### Search over shear strain between [010] and [100] for a target mean nearest-neighbour distance in PdPtSi2 (Pmc2_1)

Goal: a mean nearest-neighbour distance of 2.440 Å (within 0.001 Å) for PdPtSi2 (Pmc2_1), reached by changing the shear strain between [010] and [100]. Calculations were done with PBE in VASP. Calculations could be set up at 0, +1.5, +3 and +4.5 % and at no other settings.

Starting at 0 %, we obtained 2.447 Å. After the first run at the end of the range gave too high a value, the only settings left were on one side of it. We ran +1.5 % next. The result was 2.446 Å. The last step went the right way but not far enough, so the next run was at +3 %, further on. It gave 2.441 Å. This was close enough to 2.440 Å, which ended the search after three runs.